Using the unnamed code and PBEsol, a series of runs was performed on Ga3Ni2 (P-3m1) to locate the biaxial strain in the (0001) plane at which its density equals 8.15 g/cm³ within 0.02 g/cm³. Runs can be carried out at -1, 0, +1 and +2 % and at no other settings.

Starting at 0 %, the calculation returns 8.04 g/cm³.

The result up to this point is too low. Given that stretching a crystal usually lowers its density, the setting -1 % is taken next, and it gives 8.16 g/cm³. This agrees with the target of 8.15 g/cm³ within the tolerance, and the search ends after two runs.